Which of 11 silicon-doped crystals that contain phosphorus has a substitution energy of 0.9 eV, within 0.1 eV? The substitution energy is calculated for one candidate at a time with PET-MAD-S 1.6+D3(BJ) in UPET 0.3.1.

The table lists the distance to the site's neighbours of each candidate as obtained in earlier calculations.

\begin{tabular}{lrrr}
\hline
candidate & crystal structure & defect & mean distance to neighbours (Å) \\
\hline
GaBP2 & R3m & Si-doped, cell of 28 atoms & 2.2048 \\
AlIn3P4 & P-43m & Si-doped, cell of 32 atoms & 2.2887 \\
Ga2AsP & Pm & Si-doped, cell of 24 atoms & 2.3525 \\
Al5As2P3 & I-4m2 & Si-doped, cell of 50 atoms & 2.3676 \\
In6As5P & C222 & Si-doped, cell of 24 atoms & 2.5541 \\
GaP & R-3m & Si-doped, +0.75\% biaxial strain in the (0001) plane, cell of 28 atoms & 2.3312 \\
Al2GaAs2P & P3m1 & Si-doped, cell of 24 atoms & 2.3829 \\
Cu3PSe4 & I-42m & Si-doped, cell of 32 atoms & 2.2856 \\
Ga4As3P & P-43m & Si-doped, cell of 32 atoms & 2.3684 \\
InP & zinc blende & Si-doped, cell of 32 atoms & 2.2943 \\
In6AsP5 & Cm & Si-doped, cell of 24 atoms & 2.5293 \\
\hline
\end{tabular}

Among silicon-doped crystals that contain phosphorus, a larger distance to the site's neighbours has mostly gone with a higher substitution energy in earlier results. The choice of candidates follows this rule.

Calculation begins with Si-doped Ga4As3P, whose substitution energy is 1.3 eV. Too high, so the search turns to a smaller distance to the site's neighbours, choosing Si-doped Ga2AsP (2.3525 Å), which gives 1.3 eV. To lower the result, Si-doped InP, with a smaller distance to the site's neighbours of 2.2943 Å, is calculated next: 0.6 eV. The last two results, joined by a straight line, point to a distance to the site's neighbours near 2.3192 Å. Among those left, Si-doped GaP at 2.3312 Å is closest, and it gives 0.8 eV. This crystal meets the criterion, and the search concludes after four runs.